### Which biaxial strain in the (001) plane puts the density of states near the Fermi level of AgMo (Cmmm) where we want it

We want the biaxial strain in the (001) plane at which AgMo (Cmmm) has a density of states near the Fermi level of 0.669 states/eV per atom, give or take 0.006 states/eV per atom. The runs below use LDA in FLEUR MaX-R8.1. The crystal structures were relaxed beforehand with PBEsol, not with the method used for these values. The choice is limited to -1.6, -0.8, 0, +0.8 and +1.6 %, so any answer has to be one of those.

Starting at -1.6 %, the run gives 0.634 states/eV per atom. Since the opening run sat at an extreme of the available settings and fell short, there is only one direction left to go. The next choice is therefore 0 %, which gives 0.694 states/eV per atom. Drawing a straight line through the last two points puts the target near -0.67 %. The closest setting I can use is -0.8 %, and it gives 0.665 states/eV per atom. That meets the target within the tolerance, and the search ends here.